The density of ScAl2GaO6 (P-3m1) is to be brought to 4.44 g/cm³ (tolerance 0.01 g/cm³) by varying the strain along [0001] under uniaxial stress. Each run uses r2SCAN in VASP 6.6.1. Only the following settings are open for runs: -3, -1.5, 0, +1.5 and +3 %.

First run at −3 %: 4.47 g/cm³. Current value: too high. Since stretching a crystal usually lowers its density, the next setting is 0 %. Result: 4.41 g/cm³.

From a linear estimate through the last two points, the target lies at about −1.5 %. The nearest setting available is −1.5 %, which gives 4.44 g/cm³. The target was 4.44 g/cm³, and this result is within tolerance. Done.